**Mean nearest-neighbour distance of MgCl2 (R-3m) as a function of pressure**

Sought here is the pressure at which MgCl2 (R-3m) attains a mean nearest-neighbour distance of 2.4822 Å, within 0.0020 Å, as calculated with r2SCAN+rVV10 in VASP. Calculations can only be run at 0, 1, 2 and 4 GPa.

The search begins at 0 GPa, which gives 2.4942 Å. It is known that pressure usually brings the atoms closer together. As the current value is too high, the next setting is 2 GPa, and it gives 2.4717 Å. Drawing a straight line through the last two results puts the target near 1.1 GPa, so the next run is at 1 GPa. It gives 2.4825 Å. This lies within the tolerance, and the search ends here.